TiTaSi4 (F222): vary pressure until the lattice parameter b is 8.18 Å (tolerance 0.01 Å). Calculated with MACE-MPA-0 using MACE 0.3.16. Runs are available only at 0, 4, 8, 12 and 16 GPa.

Run 1, at 0 GPa: 8.25 Å. 4 GPa was chosen next because pressure usually shortens the lattice parameters and the value so far is too high. It gives 8.18 Å. The result is close enough to 8.18 Å. Search ends.